## Which of the crystals of space group Amm2 that contain oxygen reaches the wanted mean nearest-neighbour distance

Task: among 13 crystals of space group Amm2 that contain oxygen, find one whose mean nearest-neighbour distance is 2.0825 Å, within 0.0100 Å. The mean nearest-neighbour distance comes from PBE calculations in the unnamed code, done one at a time.

The candidates and their known mean atomic masses are as follows.

| candidate | mean atomic mass (u) |
|---|---|
| TaAlPb2O6 | 72 |
| ScPb2BiO6 | 76 |
| Na12CuAgAu2O8 | 40 |
| ZrGePb2O6 | 67 |
| ZrSnPb2O6 | 72 |
| Zr2HfGeO8 | 47 |
| MgBe3O4 | 14 |
| Ba2Sr2RuMoO8 | 55 |
| Zr2HfTiO8 | 45 |
| TaNb2VO10 | 41 |
| CaTi2PbSO5 | 46 |
| SrHf2SnO6 | 66 |
| NbMoO5 | 38 |

Among crystals of space group Amm2 that contain oxygen, a higher mean atomic mass mostly goes with a larger mean nearest-neighbour distance, according to earlier results. The search uses this as a guide.

For a start, ScPb2BiO6 is taken. Its mean nearest-neighbour distance is 2.1458 Å. Since the value is too high, ZrGePb2O6 is chosen next for its lower mean atomic mass, 67 u. It gives 1.9897 Å. Since the value is too low, TaAlPb2O6 is chosen next for its higher mean atomic mass, 72 u. It gives 2.0834 Å. This is the crystal the search was aiming for.